To find the strain along [0001] under uniaxial stress at which the mean nearest-neighbour distance of GaBSbP (P3m1) comes to 2.151 Å (within 0.002 Å), I ran AM05 calculations in SIESTA. The available runs are at -4.5, -3, -1.5 and 0 %, and computing at any other setting was not possible.

The first run, at 0 %, gives 2.163 Å. So far the result is too high, and stretching a crystal usually moves its atoms apart. That points to -3 %, and running it gave 2.146 Å. A straight line through the last two runs reaches the target at about -2.1 %. The nearest available setting is -1.5 %, which gives 2.154 Å. Neither -3 % nor -1.5 % gets within tolerance, although 2.151 Å lies between their results and no setting sits between them. Best of the two is -1.5 % with 2.154 Å. Linear interpolation suggests the target corresponds to about -2.1 %.